The search covers 14 crystals of three elements. Goal: a formation energy of −1.45 eV/atom, within 0.10 eV/atom. Each candidate is run separately with SevenNet-0 in SevenNet 0.13.0. For each candidate, earlier calculations have already given the mean nearest-neighbour distance:

\begin{tabular}{lrr}
\hline
candidate & structure & mean nearest-neighbour distance (Å) \\
\hline
MgSnO3 & R32 & 2.068 \\
Zr2GeO6 & I4/mmm & 2.182 \\
Mg2GaPt & F-43m & 2.773 \\
Ta4S5O5 & P-1 & 2.072 \\
AgPt2Ru & P3m1 & 2.752 \\
YPtBi & half-Heusler & 2.923 \\
TaMoN2 & Imm2 & 2.222 \\
In2CoAu & Cmmm & 2.742 \\
MgSiO3 & C2/m & 1.711 \\
Ti3TaN4 & Pmm2 & 2.163 \\
Ti4CO & I4\_1md & 2.076 \\
Si7GeC8 & Cm & 1.897 \\
TaNbCr4 & F-43m & 2.597 \\
RbAlO2 & Pna2\_1 & 2.068 \\
\hline
\end{tabular}

In earlier results on crystals of three elements, mean nearest-neighbour distances and formation energies mostly rise together: a larger mean nearest-neighbour distance, a higher formation energy. That guides the choice.

1. First up: TaNbCr4. Result: −0.20 eV/atom.
2. Too high. A crystal with a smaller mean nearest-neighbour distance comes next: Ti3TaN4, at 2.163 Å. It gives −1.45 eV/atom.

The search ends here, after two runs. This crystal is the one sought.